## Finding a wanted change in volume per atom among lanthanum-doped crystals

Using r2SCAN in VASP 6.6.1, the change in volume per atom is calculated for candidates from a set of 10 lanthanum-doped crystals, one after another, until one reaches -4.1 % within 0.3 %.

For each candidate, the distance to the site's neighbours has already been calculated. These values are given in the table that follows.

| candidate | crystal structure | defect | mean distance to neighbours (Å) |
|---|---|---|---|
| KHg2 | Imma | La-doped, cell of 24 atoms | 3.763 |
| ZrHf2SnO8 | Pmmm | La-doped, cell of 24 atoms | 2.310 |
| SrPd5 | P6/mmm | La-doped, cell of 36 atoms | 3.340 |
| Ti | hcp | La-doped, cell of 36 atoms | 3.025 |
| BaMg2 | P6_3/mmc | La-doped, cell of 36 atoms | 3.826 |
| Y | fcc | La-doped, cell of 27 atoms | 3.633 |
| Ba2H3NO6 | P-62m | La-doped, cell of 24 atoms | 2.733 |
| HfSiC2 | R3m | La-doped, cell of 28 atoms | 2.383 |
| YMg | CsCl type | La-doped, cell of 32 atoms | 3.352 |
| Sr3AlO4F | I4/mcm | La-doped, cell of 36 atoms | 2.815 |

Among lanthanum-doped crystals, a larger distance to the site's neighbours has mostly gone with a smaller change in volume per atom in earlier results, and the search makes use of this.

The first calculation is made for La-doped Sr3AlO4F and yields 0.7 %. The result lies above the target, so the search turns to La-doped KHg2, whose distance to the site's neighbours of 3.763 Å is larger. Its calculated value is -3.9 %. Since this result is within the tolerance of the target value, the search among the candidates is complete.